Searching crystals that contain nitrogen for a given mean nearest-neighbour distance

We have 11 crystals that contain nitrogen and want the one whose mean nearest-neighbour distance is 2.08 Å, give or take 0.02 Å. Using vdW-DF-cx in SIESTA 5.4.2, we compute the mean nearest-neighbour distance candidate by candidate.

The mean atomic mass is already known for every candidate, as listed below.

```
candidate	mean atomic mass (u)
HfTi2CN2 (P3m1)	52.4
Ge3N4 (I-43d)	39.1
VN (rock salt)	32.5
MgGeN2 (R3m)	31.2
HgSe3N (C2/m)	90.3
Zr2Hf2CN3 (Cm)	74.2
Hf4CN3 (C2/m)	96.0
KNO3 (R3m)	20.2
Ga4AsN3 (P-43m)	49.5
ZnSiN2 (Pna2_1)	30.4
Ti2V3MoN6 (P3m1)	35.7
```

Among crystals that contain nitrogen, a higher mean atomic mass mostly goes with a larger mean nearest-neighbour distance, according to earlier results. That helps us pick the next candidate.

Our first calculation, for KNO3, gives 1.60 Å. That is too low, so next we take a crystal with a higher mean atomic mass: Zr2Hf2CN3, whose mean atomic mass is 74.2 u. It gives 2.27 Å. Going by a straight line through the last two points, a mean atomic mass of about 58.9 u should hit the target. The nearest candidate left is HfTi2CN2 (52.4 u), giving 2.16 Å. A straight line through the last two results puts the target at a mean atomic mass of about 36.5 u. Of those left, Ti2V3MoN6 comes nearest (35.7 u), and it gives 2.07 Å. So this is the crystal we wanted, and the search ends here.